Candidates among point defects in crystals that contain bromine for a specified substitution energy

Question: which of 8 point defects in crystals that contain bromine reaches a substitution energy of 1.7 eV, within 0.1 eV? I compute candidates one by one using MACE-MPA-0+D3(BJ) in MACE.

I start from the changes in volume per atom of the candidates, which earlier calculations provide:

| candidate | crystal structure | defect | change in volume (%) |
|---|---|---|---|
| KBr | R-3m | Te-doped, −2.4% biaxial strain in the (111) plane, cell of 32 atoms | 0.415 |
| SbSBr | Pnma | Cl-doped, cell of 24 atoms | -0.628 |
| Sr2BrN | R-3m | C-doped, cell of 28 atoms | 1.250 |
| NaLiNb2Br12 | Pc | S-doped, cell of 32 atoms | -0.421 |
| Rb2IBr | P4/mmm | S-doped, cell of 32 atoms | 0.365 |
| MgBr2 | CdI2 type | Se-doped, −0.5% biaxial strain in the (0001) plane, cell of 27 atoms | 2.160 |
| LaBr3 | P6_3/m | Se-doped, cell of 24 atoms | 0.277 |
| Cs2SnI5Br | I4mm | Nb-doped, cell of 36 atoms | -1.067 |

I rely on a trend from earlier results for point defects in crystals that contain bromine: those whose change in volume per atom is larger mostly have a substitution energy that is higher.

My first run is for S-doped Rb2IBr. The substitution energy is 2.0 eV.

The result is above the target. Next is S-doped NaLiNb2Br12, whose change in volume per atom is smaller at -0.421 %. It gives 1.3 eV.

A straight line through the last two results puts the target at a change in volume per atom of about 0.028 %. Of those left, Se-doped LaBr3 comes nearest (0.277 %), and it gives 1.9 eV.

Outcome: no match. By my results and the rule guiding the search, the wanted change in volume per atom lies between -0.421 % and 0.277 %. None of the candidates I have not yet tried falls inside those bounds. The closest was Se-doped LaBr3, at 1.9 eV.